### Biaxial strain in the (100) plane required for a given volume per atom of GaInTeSe (Cm)

The task is to determine the biaxial strain in the (100) plane at which the volume per atom of GaInTeSe (Cm) reaches 30.0 Å³, within 0.1 Å³. This is addressed by calculations with PBE+D3(BJ) in GPAW. Only the following settings can be evaluated: -1.5, -0.75, 0, +0.75 and +1.5 %.

A first calculation at 0 % yields 29.4 Å³.

At this stage the result is too low. It is known that stretching a crystal usually gives it more volume. The search therefore moves to +1.5 %, where the value is 30.0 Å³.

The result is close enough to the target, and the search stops after two runs.